Searching crystals of two elements for a target effective electron mass

The task: find one of 11 crystals of two elements whose effective electron mass is 0.74 mₑ, within 0.06 mₑ. We calculate candidates one by one with vdW-DF-cx in SIESTA. For each candidate, earlier calculations provide the minimum direct gap. We list these values below.

| candidate | minimum direct gap (eV) |
|---|---|
| Li3P (P6_3/mmc) | 2.1 |
| Ta2O5 (C2/c) | 3.3 |
| SnF4 (C2/c) | 2.1 |
| SiC (zinc blende) | 4.5 |
| ZrO2 (P4_2/nmc) | 4.0 |
| TiCl4 (P2/c) | 2.4 |
| GeO2 (P6_222) | 2.8 |
| BN (P-6m2) | 4.2 |
| InSe (C2/m) | 1.0 |
| WO3 (Cmcm) | 1.2 |
| Na3P (P6_3/mmc) | 0.5 |

The choice follows a trend from earlier results for crystals of two elements: a larger minimum direct gap mostly comes with a larger effective electron mass. The first candidate is BN. Its effective electron mass comes out as 0.85 mₑ. We need a lower value, so we move to a smaller minimum direct gap. ZrO2 has 4.0 eV and gives 0.76 mₑ. This crystal meets the target. No further calculation is needed.